**Finding the biaxial strain in the (100) plane that gives WMoN2 (Pmm2) a chosen mean nearest-neighbour distance**

For WMoN2 (Pmm2), the task is to locate the biaxial strain in the (100) plane that gives a mean nearest-neighbour distance of 2.1380 Å, with a tolerance of 0.0020 Å. The runs are done with optB86b-vdW in VASP 6.6.1. Runs exist for -3, -2, -1 and 0 % and for no other settings, so the question has to be answered on this grid.

The search begins at 0 %, where the value is 2.1720 Å. Our current result is too high. We know from physics that stretching a crystal usually moves its atoms apart. This points to -1 % as the next setting, and the calculation gives 2.1622 Å. A linear estimate based on the last two runs places the target at roughly -3.5 %. At -3 %, the closest setting we can use, the result is 2.1376 Å. This result is close enough to the target of 2.1380 Å, and the search stops after three runs.